Tuning the density of YTaO4 (P-4m2) by pressure

The question is at which pressure the density of YTaO4 (P-4m2) reaches 8.490 g/cm³, within 0.020 g/cm³. We answer it with r2SCAN calculations in VASP 6.6.1. For this question, the choice is limited to 0, 2.5, 5, 7.5 and 10 GPa, since those are the only settings at which runs are possible.

The first run, at 0 GPa, gives 8.085 g/cm³. At this point the result is too low. It is known that pressure raises the density. Following that, the next run uses 5 GPa, and the value there is 8.290 g/cm³. Drawing a straight line through the last two results, the target falls at about 9.9 GPa. The nearest setting we can use is 10 GPa. It gives 8.476 g/cm³. This is acceptably close to the target of 8.490 g/cm³, so the search is complete.

All of the runs discussed so far are summarised below, in the order in which they were performed.

```
pressure (GPa),density (g/cm³)
0,8.085
5,8.290
10,8.476
```